Log: volume per atom of SnPb3Se2S2 (Pmmm) as a function of strain along [100] under uniaxial stress

Using PBE in VASP 6.6.1, I vary the strain along [100] under uniaxial stress until the volume per atom of SnPb3Se2S2 (Pmmm) is 28.015 Å³ to within 0.020 Å³. Runs are possible at -3, -2, -1 and 0 % and at no other setting.

Starting at −2 %, I get 27.901 Å³. The current value is too low, and stretching a crystal usually gives it more volume. That points me to 0 %, which came out at 28.126 Å³. Drawing a straight line through the last two points puts the target near −1.0 %. At −1 %, the nearest available, the result is 28.015 Å³. That matches 28.015 Å³ within tolerance. Done.